## Locating the thickness of a film with (10-10) faces at which FeSb (NiAs type) reached the desired surface energy

Calculations with CHGNet 0.3.0 in the chgnet package were made to find at which thickness of a film with (10-10) faces the surface energy of FeSb (NiAs type) would come to 0.574 J/m², with a tolerance of 0.009 J/m². Only the settings 3.4, 6.8, 10.3 and 13.7 Å were open to calculation.

The value obtained in the first run, at 10.3 Å, was 0.552 J/m². As the result lay below the target and the direction was not yet known, a second run was made at 13.7 Å. This gave 0.547 J/m². The last step had gone the wrong way, so the next run was made on the other side, at 6.8 Å. It gave 0.575 J/m². With this value inside the tolerance, the search was complete after three runs.